Goal: find the pressure at which YSe (rock salt) has a maximum zone-centre phonon frequency without LO shift of 189.8 cm⁻¹, give or take 0.8 cm⁻¹. Method: SevenNet-0 in SevenNet. Calculations were possible at 0, 1.5, 3 and 4.5 GPa, and at no other settings.

Starting point 0 GPa, result 178.2 cm⁻¹. First run: an extreme setting, and the value is too low. There is nothing further out in that direction, so the search moves the other way. 3 GPa gives 192.3 cm⁻¹. The target lies between the results at 0 GPa and 3 GPa, so next is 1.5 GPa, between them. It gives 190.2 cm⁻¹. This one is inside the tolerance, and the search ends with three runs. Interpolated, the setting for exactly 189.8 cm⁻¹ is about 1.45 GPa.